## A crystal with a chosen net spin moment per atom among crystals that contain antimony

The task in this entry is to find, among 12 crystals that contain antimony, one whose net spin moment per atom is 0.32 μB within 0.05 μB. Each candidate is calculated separately with PBEsol in Quantum ESPRESSO.

Earlier calculations give the following values of density of states near the Fermi level for the candidates.

| candidate | structure | DOS within 0.2 eV of the Fermi level (states/eV per atom) |
|---|---|---|
| CsFeSb | P4/nmm | 1.17 |
| MnNiSb | half-Heusler | 0.24 |
| Co3Ni3Sb2 | P4mm | 0.76 |
| Mn2CuAgSb2 | P-4m2 | 0.53 |
| AlFe3Ni3Sb | Amm2 | 0.80 |
| FeNi2Sb | Heusler | 1.12 |
| BaCr2Sb2S | P4/mmm | 0.44 |
| FeSb | NiAs type | 0.92 |
| MnAlSbS | R3m | 0.19 |
| LiMn2NiSb2 | R3m | 0.46 |
| MnCoSb4 | P2/m | 0.48 |
| MnCoSb | half-Heusler | 0.54 |

Among crystals that contain antimony, a higher density of states near the Fermi level has mostly gone with a smaller net spin moment per atom in earlier results. I let this guide which candidate to try.

A first calculation, for Mn2CuAgSb2, gives a net spin moment per atom of 0.00 μB. The result stays under the target, so the next candidate should have a lower density of states near the Fermi level. For MnNiSb, with 0.24 states/eV per atom, I get 1.33 μB. Drawing a straight line through the two latest results, I expect the target at a density of states near the Fermi level of roughly 0.46 states/eV per atom. Among those left, LiMn2NiSb2, at 0.46 states/eV per atom, is nearest, and I obtain 1.41 μB. Contrary to the rule of thumb, LiMn2NiSb2 lands further from the target. The density of states near the Fermi level evidently does not decide everything, and the search goes on. To bring the value down I take MnCoSb4, whose density of states near the Fermi level of 0.48 states/eV per atom is higher. It yields 0.31 μB. The search is complete after four runs, since this is the crystal sought.